The search seeks, among 15 crystals that contain cadmium, one with a band gap of 0.4 eV to within 0.1 eV, calculating each candidate in turn with PBEsol in Quantum ESPRESSO 7.5.

Earlier calculations provide the mean nearest-neighbour distance for every candidate, as shown below.

```
candidate	mean nearest-neighbour distance (Å)
ZnCd3S4 (P3m1)	2.447
BeCdSeS (R3m)	2.228
CdPbSe2 (R3m)	2.708
Zn3CdTe2S2 (Cmm2)	2.452
CdCu (P4mm)	2.636
CdAg (CsCl type)	2.867
Ba2CdWO6 (Fm-3m)	2.161
Cd2P3I (C2/c)	2.452
MgGa3InCdO8 (R3m)	2.022
CaCd2P2 (P-3m1)	2.671
Cd4PtRh (I4/mmm)	2.723
CsCdN3O6 (R3)	1.529
BaCd2As2 (P-3m1)	2.840
Ca3CdHg2 (P-3m1)	3.201
CdPbSe2 (Cm)	2.872
```

Candidates are selected according to a trend among crystals that contain cadmium: earlier results show that a larger mean nearest-neighbour distance mostly goes with a smaller band gap.

The first candidate, CsCdN3O6, gives a band gap of 2.3 eV. To lower the result, ZnCd3S4, with a larger mean nearest-neighbour distance of 2.447 Å, is calculated next: 1.1 eV. From the last two results, a linear estimate gives a mean nearest-neighbour distance of about 2.983 Å. The closest candidate left is CdPbSe2 (Cm) (2.872 Å), which gives 0.4 eV. It is thus the crystal sought, found after three runs.